Which of the crystals of space group P3m1 that contain arsenic has the wanted minimum optical phonon frequency

The task here is to find, among 11 crystals of space group P3m1 that contain arsenic, a crystal whose minimum optical phonon frequency is 40.8 cm⁻¹ within 2.0 cm⁻¹. Each candidate is calculated in turn with PET-OMat-S+D3(BJ) in UPET 0.3.1.

For every candidate we already know the mean atomic mass, as given in the following table.

```
candidate    mean atomic mass (u)
Cd2AsBr                      94.9
Ga2AsP                       61.3
AlAsN2                       32.5
LuCuAsI                     110.1
In2AsP                       83.9
GaInAsP                      72.6
Al3Ga3AsP5                   43.3
In3AsP2                      80.2
GaInAs2                      83.6
CaMg2BiAs                    74.5
AlGa2In3As6                  80.0
```

To guide the choice, we rely on earlier results for crystals of space group P3m1 that contain arsenic: in these, a higher mean atomic mass is mostly found together with a lower minimum optical phonon frequency.

1. For AlAsN2, the first candidate, the calculation yields 100.4 cm⁻¹.
2. The result lies above the target, and we therefore turn to a crystal with a higher mean atomic mass: In2AsP, whose mean atomic mass is 83.9 u. It gives 28.8 cm⁻¹.
3. A linear estimate based on the last two points places the target at a mean atomic mass of roughly 75.3 u. We therefore calculate CaMg2BiAs, whose mean atomic mass of 74.5 u is closest, and obtain 82.0 cm⁻¹.
4. The linear estimate from the last two results is a mean atomic mass of about 81.8 u. Among the remaining crystals, In3AsP2, with 80.2 u, is nearest, and its value is 39.8 cm⁻¹.

With this value inside the tolerance, the search is complete after four runs, and this crystal is the one sought.